Runs with LDA in GPAW are used to find the biaxial strain in the (001) plane at which Ge2SiN4 (P2_1/m) has an effective hole mass of 1.22 mₑ, to within 0.01 mₑ. Calculations are available only at the following settings: 0, +0.8, +1.6 and +2.4 %.

Starting at 0 %, the result is 1.41 mₑ. The first run was made at a setting at one end of the range, and its value was too high, so only settings on one side remain. The next run therefore uses +0.8 %, which gives 1.27 mₑ.

That moved towards the target without reaching it, so the search goes further, to +1.6 %, which gives 1.22 mₑ. As this falls within the tolerance, the search is complete.